The goal is to find which of 10 crystals that contain nitrogen has a band gap of 3.9 eV, within 0.1 eV. The band gap is calculated with SCAN in VASP, one candidate at a time. A relaxation with PBE was done first. The calculations here use the resulting structures.

The table below shows the known mean atomic mass of each candidate.

```
candidate        mean atomic mass (u)
Al2GaIn3N6 (Cm)                 46.02
Ga3In5N8 (P-4)                  55.96
AlIn2BN4 (Cm)                   40.43
V4Ga2PN (P-3m1)                 48.52
Ta2W2CN3 (P3m1)                 97.95
Si3N4 (Fd-3m)                   20.04
VWN2 (P-3m1)                    65.70
YN (rock salt)                  51.46
V4Ga2PN (P-6m2)                 48.52
TaNbN2 (Amm2)                   75.47
```

Earlier results for crystals that contain nitrogen show a trend. Those with a higher mean atomic mass mostly have a smaller band gap. We use this to guide the choice.

For the first run, I chose Ta2W2CN3. Its calculated band gap is 0.0 eV.

The result falls short of the target. The next crystal needs a lower mean atomic mass. Si3N4 fits this with 20.04 u. Its result is 3.9 eV.

The target of 3.9 eV is met within the tolerance. The search over crystals took two runs.